Target electron affinity of Zn2CdSe2S (P3m1): search over thickness of a film with (11-20) faces

Sought: the thickness of a film with (11-20) faces at which Zn2CdSe2S (P3m1) has an electron affinity of 4.00 eV, within 0.03 eV. Calculated with PBEsol in the unnamed plane-wave code. Calculations can be run at 4, 6, 8.1 and 10.1 Å only.

At 4 Å the result is 3.58 eV.

Run one, at the limit of the range, gave too low a value, which leaves the settings on one side. Of these, 8.1 Å is next and yields 4.02 eV. This meets the target within the tolerance. The search ends after two runs.